Calculations with PBEsol in the unnamed plane-wave code are performed on one candidate at a time to find which of 9 films that contain molybdenum has a density of states near the Fermi level of 0.63 states/eV per atom, within 0.02 states/eV per atom. Values of the mean nearest-neighbour distance are available from earlier calculations for all candidates and are collected in the table below.

\begin{tabular}{lrrr}
\hline
candidate & crystal structure & film & mean nearest-neighbour distance (Å) \\
\hline
MnCoMoB4(001) & – & 12 Å, Mn at the surface & 1.9366 \\
W4Mo(0001) & R-3m & 18.2 Å & 2.6436 \\
MoB4(110) & Immm & 15.2 Å & 1.8386 \\
TiNi4Mo(110) & C2/m & 7.5 Å & 2.4373 \\
WMo5(100) & P2/m & 10.8 Å & 2.5739 \\
ZrMoN2(11-20) & P-6m2 & 4.5 Å & 2.0392 \\
Ta2Mo2CN(100) & I-4m2 & 4.3 Å & 2.0965 \\
W6Mo(110) & C2/m & 8.7 Å & 2.6138 \\
Ta10CoRuMo8(110) & – & 9 Å, Ru at the surface & 2.6630 \\
\hline
\end{tabular}

In earlier results for films that contain molybdenum, crystals with a larger mean nearest-neighbour distance were mostly found to have a higher density of states near the Fermi level, and this was taken into account in choosing the next candidate.

The first candidate is W6Mo(110), for which a density of states near the Fermi level of 0.78 states/eV per atom is obtained. The value is too high, and TiNi4Mo(110), having a smaller mean nearest-neighbour distance of 2.4373 Å, is therefore examined. It gives 0.93 states/eV per atom. The result for TiNi4Mo(110) moved away from the target, contrary to the rule of thumb, so the mean nearest-neighbour distance alone does not decide the outcome. The search is nevertheless continued. To lower the result, a crystal with a smaller mean nearest-neighbour distance is selected: ZrMoN2(11-20) (2.0392 Å). Its calculation yields 0.63 states/eV per atom. This crystal is therefore the one that was sought, and the search was concluded after three runs.